## Selecting one of the crystals that contain sulfur by its Debye temperature

The aim was to find, among 8 crystals that contain sulfur, a crystal whose Debye temperature is 317 K to within 7 K. Each candidate was calculated separately using MACE-MPA-0 in MACE. The candidates and their known mean atomic masses are as follows.

```json
[
  {"candidate": "Li2ZnSnS4", "structure": "I-42m", "mean atomic mass (u)": 41},
  {"candidate": "ZrSn3S8", "structure": "R-3m", "mean atomic mass (u)": 59},
  {"candidate": "Mg3Zn4CdS8", "structure": "Pm", "mean atomic mass (u)": 44},
  {"candidate": "Zn5SeS4", "structure": "Cm", "mean atomic mass (u)": 53},
  {"candidate": "Al3GaS6", "structure": "R3", "mean atomic mass (u)": 34},
  {"candidate": "Si3GeC2S2O2", "structure": "P1", "mean atomic mass (u)": 28},
  {"candidate": "Ca2SeSO6", "structure": "Pmn2_1", "mean atomic mass (u)": 29},
  {"candidate": "Zn3HgSeS3", "structure": "P3m1", "mean atomic mass (u)": 71}
]
```

Earlier results for crystals that contain sulfur show that those with a higher mean atomic mass mostly have a lower Debye temperature, and this is used to guide the choice of candidates.

Starting with Al3GaS6, the result is 448 K. The value is too high. Moving to a higher mean atomic mass, the next candidate was ZrSn3S8, with 59 u, and it gave 270 K. Draw a straight line through the last two points. It reaches the target at a mean atomic mass of roughly 52 u. Zn5SeS4, at 53 u, is the closest match left. It gives 322 K. This is the crystal in question, and the search ends after three runs.